Search among crystals of space group C2/m for a target entropy at 298 K

Which of 9 crystals of space group C2/m has an entropy at 298 K of 32 J/(K·mol of atoms), within 1 J/(K·mol of atoms)? The entropy at 298 K is calculated with PBEsol in VASP, one candidate at a time. The table below gives the known mean atomic mass of every candidate.

| candidate | mean atomic mass (u) |
|---|---|
| WAs2 | 111.23 |
| AlIn2Cu3O6 | 45.27 |
| NbP2 | 51.62 |
| AlGa2Cu3O6 | 37.76 |
| NbSb2 | 112.14 |
| Ca6As2PI3 | 66.83 |
| NbAs2 | 80.92 |
| NaLi2Y3S6 | 41.33 |
| Al2InCu3O6 | 37.95 |

Within crystals of space group C2/m, earlier data show that crystals with a higher mean atomic mass mostly also have a higher entropy at 298 K. This is used to direct the search.

Starting with AlIn2Cu3O6, the result is 22 J/(K·mol of atoms). This is too low, so a crystal with a higher mean atomic mass is taken next: NbAs2, whose mean atomic mass is 80.92 u. It gives 29 J/(K·mol of atoms). As the value is below the target, WAs2 is tried next, having a higher mean atomic mass (111.23 u). It yields 32 J/(K·mol of atoms). This crystal is the one sought, and the search ends here.